We search 10 crystals that contain nickel for a density of 12.07 g/cm³, within 0.30 g/cm³, calculating one candidate at a time with PBEsol in Quantum ESPRESSO 7.5.

Each candidate's mean atomic mass is known already. These values are listed below.

| candidate | structure | mean atomic mass (u) |
|---|---|---|
| Ti4Ni7Ge6 | Im-3m | 61 |
| HfNi2Si2 | I4/mmm | 70 |
| AlNi | R-3m | 43 |
| TiAl2CoNi2 | Amm2 | 46 |
| NiPt | P4/mmm | 127 |
| MnFeNiPt | P4mm | 91 |
| Sc2V2NiCu | P4/mmm | 52 |
| Mn2Ni3Pt3 | P4mm | 109 |
| MnCoNiPt | Pmmm | 92 |
| Ni3Pd | Pmmm | 71 |

Earlier results for crystals that contain nickel show that those with a higher mean atomic mass mostly have a higher density, and we use this to guide the choice of the next candidate.

Beginning with NiPt, we find a density of 16.44 g/cm³.

The result is too high, so we pick MnCoNiPt, which has a lower mean atomic mass of 92 u. Its calculation gives 12.86 g/cm³.

Taking the last two results as points on a straight line places the target at a mean atomic mass near 84 u. With 91 u, MnFeNiPt is the nearest remaining candidate. It gives 12.06 g/cm³.

This crystal satisfies the target of 12.07 g/cm³, which ends the search.